### Hf2SnPbO6 (P4/mmm): finding the pressure that gives the wanted lattice parameter c

The question here is which pressure brings the lattice parameter c of Hf2SnPbO6 (P4/mmm) to 8.11 Å, within 0.01 Å. I ran PBEsol in GPAW to find it. The available runs cover 0, 3, 6 and 9 GPa and nothing in between.

I start at 0 GPa and get 8.24 Å. At this point the value was too high, and it is known that pressure usually shortens the lattice parameters. Following that, I tried 6 GPa, which gave 8.15 Å. Drawing a straight line through the last two results puts the target at about 8.7 GPa. At 9 GPa, the nearest setting I can use, the result is 8.11 Å. This result meets the target within the tolerance, and three runs were enough.

Below is the full set of runs mentioned above, from first to last.

| pressure (GPa) | c (Å) |
|---|---|
| 0 | 8.24 |
| 6 | 8.15 |
| 9 | 8.11 |